## Searching crystals of space group Pbam for a target band gap

Using PBE in CP2K, candidates from 9 crystals of space group Pbam are calculated one after the other until one has a band gap within 0.10 eV of 0.46 eV. No relaxation was part of these runs. The structures had already been relaxed with PBEsol.

Below, each candidate with its mean atomic mass, which is known beforehand.

| candidate | mean atomic mass (u) |
|---|---|
| Al3Pd5 | 77 |
| BaTa2O6 | 66 |
| Zn2SiO4 | 32 |
| Al3Pt5 | 132 |
| Ga2Rh5As | 91 |
| Cd2SnO4 | 58 |
| Ca2SnO4 | 38 |
| Nb2Pd3Se8 | 87 |
| Mg2SnO4 | 33 |

Guiding the choice: in earlier results for crystals of space group Pbam, those with a higher mean atomic mass mostly had a smaller band gap. Al3Pt5 is calculated first and gives 0.00 eV. Below target, so the next pick is Ga2Rh5As, whose mean atomic mass, 91 u, is lower. Result: 0.00 eV. With the value too low, Al3Pd5 comes next for its lower mean atomic mass of 77 u, and it gives 0.00 eV. Since this falls short, a candidate with a lower mean atomic mass is chosen: Cd2SnO4 (58 u), which returns 0.45 eV. Close enough to 0.46 eV. This crystal is the one, found after four runs.